Calculations with PET-OMat-S in UPET 0.3.1 were used to establish at which biaxial strain in the (001) plane the strain normal to the plane of BaMnSb2 (I4/mmm) comes to -0.5 %, with a tolerance of 0.1 %. Only the settings -1, -0.5, +0.5 and +1 % can be used for the runs.

An initial calculation at -1 % resulted in 1.0 %. It is known that a crystal that is stretched in a plane usually gets thinner across it. Because the current value is too high, -0.5 % was chosen next, and it yielded 0.5 %. A linear estimate from the last two results places the target near +0.50 %. The closest available setting is +0.5 %, which gave -0.5 %. With this result inside the tolerance, the search was concluded after three runs.

For reference, the runs described above are tabulated below in order of execution.

```
strain (%)  normal strain (%)
-1                        1.0
-0.5                      0.5
0.5                      -0.5
```